We want the lattice parameter a of GeTe (R3m) to be 4.09 Å, within 0.01 Å. The question is which pressure gives this. Calculations with SCAN in VASP 6.6.1 answer it. The allowed settings are 0, 1.5, 3, 4.5 and 6 GPa. We cannot run a calculation at any other setting.

The first setting is 3 GPa. The value there is 4.12 Å. We have a value that is too high. It is known that pressure usually shortens the lattice parameters. This points to 4.5 GPa as the next setting. That run gives 4.09 Å. That is within the tolerance, and no further run is needed.